# Finding a crystal with the wanted density among crystals of space group Pnnm

To find which of 8 crystals of space group Pnnm had a density of 7.417 g/cm³ (tolerance 0.200 g/cm³), I calculated the density candidate by candidate using VASP 6.6.1 with LAK.

The table below gives the known mean atomic mass of each candidate.

```
candidate  mean atomic mass (u)
ZnCl2                      45.4
RuP2                       54.3
RuAs2                      83.6
WSb2                      142.5
CdCl2                      61.1
RuSb2                     114.9
FeAs2                      68.6
OsAs2                     113.4
```

Earlier results for crystals of space group Pnnm showed that those with a higher mean atomic mass mostly had a higher density, so I used that to guide the choice.

I started with RuSb2, which gave 8.438 g/cm³. The result was above the target, so the next candidate needed a lower mean atomic mass. I chose OsAs2 (113.4 u), which gave 10.722 g/cm³. The step to OsAs2 led away from the target, against expectation, so the mean atomic mass did not tell the whole story. The search continued. Since the value was too high, I went for FeAs2, with a lower mean atomic mass of 68.6 u. It came out at 7.284 g/cm³. That was within the tolerance of the target, so this crystal was the one I was looking for.